### A wanted formation energy among crystals of four elements

We look for a formation energy of -2.65 eV/atom, within 0.10 eV/atom, among 12 crystals of four elements. Each candidate is calculated in turn with PBEsol in the unnamed plane-wave code. The table below collects the volume per atom for every candidate, as found in earlier calculations.

| candidate | structure | volume per atom (Å³) |
|---|---|---|
| Mg3Al2SnO8 | Cm | 10.71 |
| Cd2Pb2Sb3P | C2 | 33.17 |
| LiZr4CuS8 | F-43m | 19.91 |
| MnGaInTe4 | I-4 | 31.49 |
| ScAl2InO6 | R3 | 9.98 |
| HfTiNb2Si8 | Cm | 14.79 |
| CuPtIrRu | P4mm | 13.50 |
| Al3Ga2InAs6 | Cm | 23.60 |
| Ta2Al3N3O4 | I-4m2 | 11.73 |
| Pd4Ir4Si5Ge3 | Pm | 14.80 |
| Sr3Zr2RuO9 | P4/mmm | 13.39 |
| CuAgSi4Sb6 | Cm | 27.02 |

Earlier results for crystals of four elements show that those with a larger volume per atom mostly have a higher formation energy. This guides the choice of the next candidate.

We start with Ta2Al3N3O4. Its formation energy comes out as -1.44 eV/atom.

Too high, so a smaller volume per atom is wanted next. ScAl2InO6, with 9.98 Å³, gives -2.82 eV/atom.

A linear estimate through the last two points gives a volume per atom of about 10.20 Å³. The remaining crystal closest to that is Mg3Al2SnO8, at 10.71 Å³. It comes out at -2.63 eV/atom.

This crystal is the one that was looked for, so the search stops here.